Target: a density of 4.301 g/cm³ for ZrTiSi4 (Pmmn), within 0.006 g/cm³. Setting: biaxial strain in the (010) plane. Method: SevenNet-0 in SevenNet 0.13.0. For this, the options are 0, +1, +2 and +3 %, with nothing outside that list.

Run one is at 0 % and comes out at 4.433 g/cm³. The current value is too high. It is known that stretching a crystal usually lowers its density, so +2 % is the sensible next setting. It gives 4.345 g/cm³. A straight line through the last two runs reaches the target at about +3.0 %. The nearest available setting is +3 %, which gives 4.303 g/cm³. That falls within tolerance, which finishes the search in three runs.

Below is a summary of all runs, in the same order in which they were carried out.

| strain (%) | density (g/cm³) |
|---|---|
| 0 | 4.433 |
| 2 | 4.345 |
| 3 | 4.303 |